Among 17 crystals that contain magnesium, we look for one with a volume per atom of 9.77 Å³ ± 0.90 Å³. Candidates are calculated one by one with PBE in SIESTA. The following table gives the mean atomic mass, already known, for each candidate.

| candidate | mean atomic mass (u) |
|---|---|
| MgCrF4 (Cmmm) | 25 |
| Mg3CdCo2Te6 (Pm) | 89 |
| Ca4Mg3Ge4Pb (P-43m) | 61 |
| Mg2Zn3O5 (R3m) | 32 |
| MgAlNi6C2 (P4/mmm) | 43 |
| LiMgSn (P6_3/mmc) | 50 |
| MgZn3O4 (Pm) | 36 |
| Mg3Si2Ge2SnN8 (P1) | 32 |
| Mg3Al (P6_3/mmc) | 25 |
| Li2MgHg (P4/mmm) | 60 |
| MgZnAl4O8 (F-43m) | 23 |
| MgZn7 (P-6m2) | 60 |
| Sr2MgMoO6 (I4/m) | 39 |
| LaMg2Ge2 (P-3m1) | 67 |
| Mg2TaBiN4 (I-4m2) | 62 |
| Mg2SiO4 (spinel) | 20 |
| Mg4Te3Se (P-43m) | 70 |

Earlier calculations on crystals that contain magnesium show mean atomic masses and volumes per atom rising mostly together: a higher mean atomic mass tends to come with a larger volume per atom. The search relies on this.

1. For LaMg2Ge2, the first candidate, the calculated volume per atom is 25.60 Å³.
2. This is too high, so the next candidate has a lower mean atomic mass: MgCrF4, at 25 u. It gives 12.25 Å³.
3. Since the value exceeds the target, we pick Mg2SiO4, with a lower mean atomic mass of 20 u. Its result is 9.77 Å³.

With this result, the crystal fits the target of 9.77 Å³, and no further candidates are needed. The search took three runs.